The goal is a crystal with an elastic constant C44 of 31.61 GPa, within 5.00 GPa, from a pool of 10 crystals of two elements. Calculations with PET-OMat-S, run in UPET 0.3.1, check the candidates one by one. From earlier calculations, the mean nearest-neighbour distance of each candidate is already known:

| candidate | structure | mean nearest-neighbour distance (Å) |
|---|---|---|
| MgSe | zinc blende | 2.60 |
| FeW3 | R-3m | 2.70 |
| NiRu11 | P-6m2 | 2.63 |
| PtBi4 | P4/nbm | 2.97 |
| Au2Bi | cubic Laves | 3.02 |
| Ta2Ag | CdI2 type | 2.66 |
| Al3W2 | I4/mmm | 2.67 |
| In2Ni | I4/mcm | 2.73 |
| MnNi2 | I4/mmm | 2.50 |
| WSi | WC type | 2.53 |

Among crystals of two elements, a larger mean nearest-neighbour distance has mostly gone with a lower elastic constant C44 in earlier results, and the search uses this to pick candidates. The search starts with MnNi2, whose elastic constant C44 turns out to be 96.69 GPa. That is too high, so the next candidate should have a larger mean nearest-neighbour distance: FeW3, at 2.70 Å. It gives 110.85 GPa. Here the rule of thumb fails: FeW3 takes the result away from the target. Clearly the mean nearest-neighbour distance is not the whole story, and the search goes on. Since the result is too high, the search turns to Au2Bi, whose mean nearest-neighbour distance is larger at 3.02 Å. Its result is 29.46 GPa. That matches the target of 31.61 GPa within the tolerance, so the search ends with this crystal.